### Finding a target volume per atom among crystals of four elements

This section records a search among 11 crystals of four elements for one with a volume per atom of 15.61 Å³, within 0.60 Å³. Each candidate was calculated in turn with PBE+U in VASP. Below, each candidate is listed with its known mean atomic mass.

\begin{tabular}{lrr}
\hline
candidate & structure & mean atomic mass (u) \\
\hline
CaCrSi2O7 & Cmcm & 24 \\
Ba3CoGe5O14 & P321 & 46 \\
CsRbFeO2 & P2\_12\_12\_1 & 61 \\
Ca2CrP2O9 & P2\_1/m & 24 \\
VFePt2O6 & C2/c & 59 \\
LiVSnF6 & P312 & 32 \\
SrEu3Si2Ge6 & C2 & 86 \\
ZrV6Pb2O18 & P1 & 41 \\
LaMn4Co3O12 & Im-3 & 36 \\
Li5Ni2O2F5 & I4/mmm & 20 \\
Eu3Ga6Co7Ni2 & Amm2 & 78 \\
\hline
\end{tabular}

I relied on a trend seen in earlier results for crystals of four elements: where the mean atomic mass is higher, the volume per atom is mostly larger as well.

I started with SrEu3Si2Ge6, which gives 25.19 Å³. The result lies above the target, so the next candidate was Ba3CoGe5O14, with a lower mean atomic mass of 46 u. Its result is 14.95 Å³. The result lies below the target, so the next candidate was VFePt2O6, with a higher mean atomic mass of 59 u. Its result is 11.55 Å³. The rule of thumb failed for VFePt2O6, whose result moved away from the target. The mean atomic mass is not the only factor, so I went on with the search. Since the result is too low, the next candidate has a higher mean atomic mass. I chose Eu3Ga6Co7Ni2 (78 u), which gives 15.77 Å³. This is the crystal sought, with a value that matches 15.61 Å³ within the tolerance.